Runs with TPSS in VASP are made on 13 films that contain gallium, one candidate at a time, to find one with an electron affinity of 4.039 eV to within 0.030 eV. Before these calculations, all structures were relaxed with PBE. For each candidate, the band gap from previous calculations is listed below.

\begin{tabular}{lrrr}
\hline
candidate & crystal structure & film & band gap (eV) \\
\hline
Al2GaSb3(010) & Imm2 & 19.8 Å & 0.673 \\
GaAlN2(100) & – & 10 Å, Al at the surface & 2.401 \\
Al2Ga3SbN6(100) & – & 10 Å, Sb at the surface & 2.291 \\
Ga4SbAsP2(100) & – & 8 Å, Sb at the surface & 1.463 \\
GaInAs2(11-20) & R3m & 8.4 Å & 1.037 \\
AlGaIn2N4(11-20) & P3m1 & 6.7 Å & 1.032 \\
AlGa2Sb2As(010) & – & 9 Å, As at the surface & 0.777 \\
Al2Ga4Sb4AsP(010) & – & 9 Å, P at the surface & 0.774 \\
GaInSb2(11-20) & P3m1 & 9.1 Å & 0.977 \\
GaSb(110) & zinc blende & 17.6 Å & 0.424 \\
Ga2AsP(100) & – & 8 Å, As at the surface & 1.645 \\
Al5GaAs4P2(010) & Cm & 18.0 Å & 1.045 \\
AlGaInAs3(100) & Imm2 & 8.3 Å & 1.089 \\
\hline
\end{tabular}

As a guide: in earlier results for films that contain gallium, a larger band gap usually came with a smaller electron affinity.

A first run on Al2Ga3SbN6(100) returns an electron affinity of 2.849 eV.

Since that is too low, Al2GaSb3(010) is run next for its smaller band gap (0.673 eV). It gives 4.052 eV.

This crystal is the one sought, and the search ends.